## In3Se2S (single layer): choosing the share of Se replaced by Te to obtain a given band gap

Calculations with GPAW, using PBE, are employed to determine the share of Se replaced by Te at which the band gap of In3Se2S (single layer) equals 1.38 eV to within 0.01 eV. Calculations are, however, available only at 0, 25, 50, 75 and 100 %, so the answer must be drawn from these settings alone.

Starting at 25 %, one obtains 1.41 eV. To learn how the value responds, a second calculation is carried out at 75 %, the first having come out too high. It yields 1.28 eV. The results at 25 % and 75 % fall on either side of the target. A run at the intermediate setting 50 % gives 1.36 eV. The available settings do not permit the target to be met. The results for 25 % and 50 %, which are neighbours, lie on either side of 1.38 eV, yet each misses it by more than the tolerance. 50 % gives the closest value, 1.36 eV. A straight line between the two results crosses the target at around 40 %.